**Search over strain along [001] under uniaxial stress for a specified mean nearest-neighbour distance of AlGaInSb3 (Cm)**

The question is at which strain along [001] under uniaxial stress the mean nearest-neighbour distance of AlGaInSb3 (Cm) reaches 2.6790 Å, within 0.0010 Å. Calculations with r2SCAN in the unnamed code are used to answer it. Calculations could be carried out only at the following settings: -3, -1.5, 0, +1.5 and +3 %.

The series began at 0 %, with a result of 2.6876 Å. It is known that stretching a crystal usually moves its atoms apart. As the present value is too high, the search moved to −1.5 %, which gave 2.6831 Å. A linear estimate from the last two results places the target near −2.9 %. The run at −3 %, the closest setting available, gave 2.6793 Å. The target is thus met within the tolerance, and the search concludes.